Goal: find the biaxial strain in its plane at which the minimum direct gap of InSe (single layer) reaches 2.20 eV, within 0.03 eV. Calculations with PBE0@PBE in GPAW 26.7.0 answer this. Before these runs, all structures were relaxed using PBE. The settings open to us are limited to 0, +1, +2 and +3 %.

Starting at 0 %: 2.77 eV. Since the first run was at the end of the range and already came out too high, the search can move in one direction only. +1 % gives 2.58 eV. Following a straight line through the last two runs, about +3.0 % should hit the target. At +3 %, the nearest setting available, the result is 2.21 eV. The search ends with this run, as the result lies within the tolerance.